# Selecting one of the silver-doped crystals that contain nitrogen by its change in volume per atom

Among 8 silver-doped crystals that contain nitrogen, the aim is to find one whose change in volume per atom is 1.763 %, within 0.070 %. Each candidate is calculated in turn with PET-OMat-S using UPET 0.3.1. The table below lists the distance to the site's neighbours of every candidate, taken from earlier calculations.

| candidate | crystal structure | defect | mean distance to neighbours (Å) |
|---|---|---|---|
| InN | wurtzite | Ag-doped, cell of 36 atoms | 2.265 |
| Ga2CdGeN4 | I-4 | Ag-doped, +1.5% biaxial strain in the (001) plane, cell of 32 atoms | 2.248 |
| MgCN2 | R-3m | Ag-doped, cell of 64 atoms | 2.437 |
| Si3N4 | P31c | Ag-doped, cell of 56 atoms | 2.073 |
| ZrN | rock salt | Ag-doped, cell of 54 atoms | 2.424 |
| MgGePb2N4 | I-4 | Ag-doped, cell of 32 atoms | 2.262 |
| CuBC4N4 | P-43m | Ag-doped, cell of 40 atoms | 2.228 |
| Cu3N | ReO3 type | Ag-doped, cell of 32 atoms | 2.068 |

In earlier results for silver-doped crystals that contain nitrogen, distance to the site's neighbours and change in volume per atom have mostly moved in opposite directions, a larger distance to the site's neighbours going with a smaller change in volume per atom. This helps decide which candidate to try.

1. The first candidate is Ag-doped Ga2CdGeN4, with a change in volume per atom of -0.108 %.
2. Since the value is too low, the search turns to a smaller distance to the site's neighbours, choosing Ag-doped Cu3N (2.068 Å). It gives 1.804 %.

This is the crystal the search was looking for, found after two runs.